I searched 9 crystals of space group P-3m1 for one with an elastic constant C33 of 27.9 GPa, allowing 6.0 GPa either way. The elastic constant C33 of each candidate came from a separate PBEsol calculation in VASP.

From earlier calculations, the mean nearest-neighbour distance of each candidate is already known:

\begin{tabular}{lr}
\hline
candidate & mean nearest-neighbour distance (Å) \\
\hline
Ba3ZrPb2O9 & 2.281 \\
SrCa2P2 & 2.897 \\
SrCa2N2 & 2.465 \\
BaCd2P2 & 2.756 \\
SrCa2Sb2 & 3.163 \\
PdPtTe2 & 2.779 \\
Sn3TeSe2 & 3.008 \\
SrCa2As2 & 2.970 \\
KTlBr2 & 3.280 \\
\hline
\end{tabular}

A helpful pattern from earlier work on crystals of space group P-3m1 is that those with a larger mean nearest-neighbour distance mostly have a lower elastic constant C33. We can use that to decide which candidate to try.

The search begins with SrCa2As2. Its elastic constant C33 is 44.2 GPa. The result is above the target. I therefore moved to a crystal with a larger mean nearest-neighbour distance, namely Sn3TeSe2 (3.008 Å), which gives 74.7 GPa. Against expectation, the result for Sn3TeSe2 is further from the target. The mean nearest-neighbour distance is evidently not the whole story, so the search continues. To bring the value down, the next candidate should have a larger mean nearest-neighbour distance. The choice is KTlBr2, at 3.280 Å, which gives 31.1 GPa. This is close enough to the target of 27.9 GPa, so the search ends here, after three runs.